### Finding the strain along [100] under uniaxial stress that brings TiIn (P4/mmm) to a chosen volume per atom

We look for the strain along [100] under uniaxial stress that brings the volume per atom of TiIn (P4/mmm) to 19.32 Å³, within 0.01 Å³, using PBE calculations in CP2K. We can compute the crystal only at -0.75, 0, +0.75 and +1.5 %.

The first run, at 0 %, gives 19.39 Å³. The current value is too high. It is known that stretching a crystal usually gives it more volume, so the search shifts to -0.75 % and finds 19.32 Å³. That meets the target of 19.32 Å³ within the tolerance, so no further runs are needed.